This section searches for the biaxial strain in the (001) plane that gives Sr2MgWO6 (I4/m) a volume per atom of 12.60 Å³, within 0.02 Å³, using PBE in VASP 6.6.1. The available settings are -3, -2, -1 and 0 %. Calculations at any other setting cannot be requested.

The search begins with a run at 0 %, which gives 12.75 Å³.
So far the result is too high, and stretching a crystal usually gives it more volume. The search therefore moves to -2 %, on the side that corrects this, and obtains 12.45 Å³.
The linear estimate from the last two runs is about -1.0 %, so the next run is at -1 %, the nearest available setting. It gives 12.59 Å³.
This meets the target within the tolerance, and the search is complete after three runs.